**A search over pressure for a target minimum direct gap in CaS (rock salt)**

This protocol describes a search for the pressure at which the minimum direct gap of CaS (rock salt) equals 3.103 eV within 0.006 eV. All runs use PBE+D3 in VASP 6.6.1. Each run must use one of the settings 0, 1, 2 and 3 GPa. Other settings are not available.

Run 1 is made at 0 GPa. Result: 3.148 eV. The first run used a setting at one end of the available range, and its result came out too high. Only settings on one side are left to try, so the next run uses 1 GPa. It gives 3.120 eV. A straight line through the two latest points gives about 1.6 GPa. We run the nearest available setting, 2 GPa, and get 3.091 eV. The search ends without a match. The settings 1 GPa and 2 GPa are neighbours, and the target of 3.103 eV lies between their results, but neither result is within the tolerance. The closer of the two is 2 GPa, with 3.091 eV. A straight line between the two results reaches the target at about 1.6 GPa.